Target: electron affinity of 2.22 eV, tolerance 0.10 eV. Candidates: 11 films that contain tantalum. Method: HSE06. Program: VASP. Calculations are made one candidate at a time. The geometries are those obtained from an earlier relaxation with PBEsol. Table: band gap of each candidate, taken from earlier calculations.

| candidate | crystal structure | film | band gap (eV) |
|---|---|---|---|
| LaTaO4(001) | P2_1/c | 11.5 Å | 5.4 |
| TaBiTe4(100) | Pmn2_1 | 7.7 Å | 1.0 |
| Ta2FeO6(100) | P4_2/mnm | 7.2 Å | 2.1 |
| TaVO5(010) | P2_1/m | 5.6 Å | 3.5 |
| Ta2O5(001) | C2/c | 8.0 Å | 4.4 |
| TaNbO5(010) | Cm | 9.6 Å | 3.5 |
| LaTaSi2O8(100) | I-4m2 | 6.9 Å | 4.7 |
| NaTaO3(001) | Pnma | 5.5 Å | 5.0 |
| LiTaO3(11-20) | R3c | 10.3 Å | 5.0 |
| TaCuS3(001) | Pnma | 17.5 Å | 1.2 |
| TaNbAs2(010) | Imm2 | 3.4 Å | 0.3 |

In earlier results for films that contain tantalum, crystals with a larger band gap mostly had a smaller electron affinity, and this is used to direct the search.

1. The first candidate is Ta2FeO6(100). Its electron affinity is 4.65 eV.
2. Above target. Selecting a larger band gap: LaTaO4(001), band gap 5.4 eV, result 1.25 eV.
3. From a linear estimate, the target corresponds to a band gap near 4.5 eV. Ta2O5(001), with 4.4 eV, is the nearest remaining choice and gives 5.08 eV.
4. Since the value exceeds the target, the search moves to a larger band gap. NaTaO3(001), at 5.0 eV, gives 2.19 eV.

This is the crystal that was looked for. No further candidates are examined.